I am searching 12 phosphorus-doped crystals for a substitution energy of 1.7 eV, within 0.2 eV, calculating one candidate at a time with LDA in VASP 6.6.1. I collected the change in volume per atom of the candidates from earlier calculations:

| candidate | crystal structure | defect | change in volume (%) |
|---|---|---|---|
| Na2SiO3 | Cmc2_1 | P-doped, cell of 36 atoms | 5.54 |
| ZrHfN2 | P-6m2 | P-doped, cell of 36 atoms | 2.87 |
| Ti2CN | R-3m | P-doped, cell of 28 atoms | 3.70 |
| Zn5CdTe3S3 | P3m1 | P-doped, cell of 36 atoms | -2.75 |
| CdCoSb2S2 | Pm | P-doped, cell of 24 atoms | -0.15 |
| Nb3B2 | P4/mbm | P-doped, cell of 30 atoms | 1.66 |
| GaInSbAs | P3m1 | P-doped, cell of 36 atoms | -0.58 |
| Si7Ge | R3m | P-doped, cell of 32 atoms | -1.08 |
| Ti2Nb2CN3 | I4/mmm | P-doped, cell of 32 atoms | 3.30 |
| TaNbN2 | Pmm2 | P-doped, cell of 32 atoms | 3.04 |
| Si2Ge | P3m1 | P-doped, cell of 36 atoms | -0.82 |
| Hf3CN2 | P-3m1 | P-doped, cell of 24 atoms | 3.49 |

Earlier results for phosphorus-doped crystals show that those with a larger change in volume per atom mostly have a higher substitution energy. I use this to choose the next candidate.

I started with P-doped CdCoSb2S2 and got 1.0 eV. The result is below the target, so I picked P-doped Nb3B2, with a larger change in volume per atom of 1.66 %. Result: -0.6 eV. The result for P-doped Nb3B2 moved away from the target, against the rule of thumb, so the change in volume per atom is not all that counts. To bring the value up I chose P-doped Hf3CN2, whose change in volume per atom of 3.49 % is larger. Its result is 1.7 eV. The result for P-doped Hf3CN2, 1.7 eV, is close enough to 1.7 eV. That took three runs.